Finding the strain along [010] under uniaxial stress that gives BaSrTi2O6 (Cm) a chosen minimum direct gap

Which strain along [010] under uniaxial stress gives BaSrTi2O6 (Cm) a minimum direct gap of 2.164 eV? The tolerance is 0.005 eV. Runs with PBEsol in SIESTA settle this. The permitted settings are -1.5, -1, -0.5 and 0 %. Runs at other settings are not possible.

A first calculation at 0 % yields 2.053 eV. The first setting tried was the outermost one available. The value it produced was too low. Only one direction is left open. The next run uses -1 % and returns 2.117 eV. The last two runs define a straight line. It meets the target at about -1.73 %. At -1.5 %, the nearest setting, the value is 2.162 eV. This value counts as a match for the target of 2.164 eV. The search ends here.

All runs described above appear in the following table. They are given in the order of execution.

| strain (%) | minimum direct gap (eV) |
|---|---|
| 0 | 2.053 |
| -1 | 2.117 |
| -1.5 | 2.162 |